## Matching a required band gap within crystals of space group I4/mmm

The search covers 11 crystals of space group I4/mmm. Band gap is calculated successively with HSE06@PBE in GPAW until a value within 0.10 eV of 2.85 eV is found. Crystal structures were relaxed with r2SCAN before these calculations. Mean atomic mass of the candidates, known in advance:

```
candidate      mean atomic mass (u)
Cs2SnPbBr2Cl4                    89
NaAgS                            54
Ba2ZnN2                          74
Cs2HgO2                         100
Sr4As2O                          74
Ta2O5                            63
CaO2                             24
Sr4Bi2O                         112
Sr4Sb2O                          87
Sr4P2O                           61
Sr2ZrO4                          47
```

Among crystals of space group I4/mmm, a higher mean atomic mass has mostly gone with a smaller band gap in earlier results, and the search uses this.

Candidate 1: Sr4P2O, result 2.04 eV. Since the value is below the target, Sr2ZrO4 is chosen for its lower mean atomic mass (47 u). Result: 5.14 eV. Fitting a straight line to the last two points gives a mean atomic mass of about 57 u. NaAgS, at 54 u, is the nearest match left. It yields 2.86 eV. This crystal fits the search, which ends after three runs.